We look for the strain along [110] under uniaxial stress that gives K2MnF4 (I4/mmm) a volume per atom of 16.405 Å³, to within 0.008 Å³, using PBEsol in GPAW. The only settings we can calculate are -1.5, -0.75, 0, +0.75 and +1.5 %.

We start at 0 % and get 16.329 Å³.

The current value is too low. Because stretching a crystal usually gives it more volume, the search continues with +1.5 % and gets 16.407 Å³.

This is within the tolerance, so the search stops here.

We interpolate between runs and find that exactly 16.405 Å³ corresponds to about +1.462 %.